### Finding the biaxial strain in the (0001) plane that gives ScAlN2 (P3m1) a chosen mean nearest-neighbour distance

Calculations with PBE in VASP locate the biaxial strain in the (0001) plane at which the mean nearest-neighbour distance of ScAlN2 (P3m1) comes to 1.9492 Å, accepting a deviation of 0.0010 Å. We compute this quantity only at -4.5, -3, -1.5 and 0 %.

A first calculation at 0 % gives 1.9525 Å. With the current value too high, we turn to -3 %, because stretching a crystal usually moves its atoms apart. This run yields 1.9387 Å. With the target between the values at -3 % and 0 %, the next run goes to -1.5 %. It yields 1.9457 Å. No setting meets the tolerance. The target of 1.9492 Å lies between the results for the neighbouring settings -1.5 % and 0 %, but neither falls close enough. The closest is 0 %, with 1.9525 Å, and a straight line between the two results reaches the target at about -0.7 %.